The task in this exercise is to find the biaxial strain in its plane that brings the mean nearest-neighbour distance of PtSnSe2S2 (single layer) to 2.470 Å, to within 0.001 Å, using PET-OMAD-S as implemented in UPET 0.3.1. Calculations are available only at the following settings: 0, +0.8, +1.6 and +2.4 %.

Starting at 0 %, the calculation yields 2.462 Å. Recall that stretching a crystal usually moves its atoms apart. The value so far being too low, the next run takes +0.8 %, and the result is 2.468 Å. The last step helped but did not go far enough. At +1.6 % the result is 2.474 Å. Since +0.8 % and +1.6 % are neighbours and their results straddle 2.470 Å without either falling within the tolerance, no available setting fits. The best we can do is +0.8 %, at 2.468 Å. Drawing a straight line between the two results, the target is reached at about +1.07 %.